**Searching crystals of 5 elements for a given formation energy**

Which of 12 crystals of 5 elements has a formation energy of -0.53 eV/atom, within 0.09 eV/atom? Candidates are calculated one at a time, using PBEsol in VASP. Below, each candidate appears with its known mean atomic mass.

```
candidate               mean atomic mass (u)
CdCu2PbTeS3 (Cm)                        83.8
Zn2Cu4SiGeS8 (C2)                       46.4
Cs2CdSeSO6 (R3m)                        53.2
CsKZnS2O6 (R3m)                         36.1
Ba2MnCu2Se2O2 (I4/mmm)                  71.8
LaYSiGeO7 (P1)                          40.0
Zn2Cd2TeSe2S (P31m)                     84.1
Sr2ScMnO5F (Pmmm)                       37.4
ZrHfCo4Si3Ge (Amm2)                     66.2
Li4H8Br3ClO4 (Pm)                       18.7
Ca2Fe2S2OF2 (I4/mmm)                    34.4
KLiTaNbO6 (R3)                          41.6
```

Earlier results for crystals of 5 elements show a trend. Those with a higher mean atomic mass mostly have a higher formation energy. This guides the choice. Candidate one is Ba2MnCu2Se2O2. Result: -1.45 eV/atom. The result is too low. Next is Zn2Cd2TeSe2S, with a higher mean atomic mass (84.1 u). It gives -0.54 eV/atom. This is the crystal that was looked for. The search took two runs.